We want to find the share of In replaced by Ga at which InBPN (P3m1) has a mean nearest-neighbour distance of 1.780 Å, allowing a tolerance of 0.002 Å. The calculations use PET-MAD-S 1.6 in UPET. Only the settings 0, 33.3, 66.7 and 100 % were available for the runs.

We begin at 0 %, which yields 1.817 Å.

Since the value from the first run is too high and that run already used the end of the range, every remaining candidate lies on one side. The next candidate, 66.7 %, gives 1.794 Å.

That moved in the right direction, though not far enough. Continuing to 100 % gives 1.780 Å.

This lies within the tolerance, which completes the search.